Finding the biaxial strain in the (0001) plane that gives Ba2LaTaO6 (R-3) a chosen mean nearest-neighbour distance

This search uses r2SCAN+D3(BJ)-ATM in the unnamed code to find the biaxial strain in the (0001) plane at which Ba2LaTaO6 (R-3) reaches a mean nearest-neighbour distance of 2.1708 Å within 0.0010 Å. The available settings are -3, -2, -1 and 0 %. Any answer therefore has to be one of these values.

To start, we try 0 %, which gives 2.1795 Å. The result so far is too high. Since stretching a crystal usually moves its atoms apart, the next setting should lie on the side that corrects this, so we ran -1 %, which gave 2.1703 Å. That is close enough to the target of 2.1708 Å, and no further runs were needed. In total the search took two runs. To reach 2.1708 Å exactly, one would need about -0.95 %, as interpolation between the runs shows.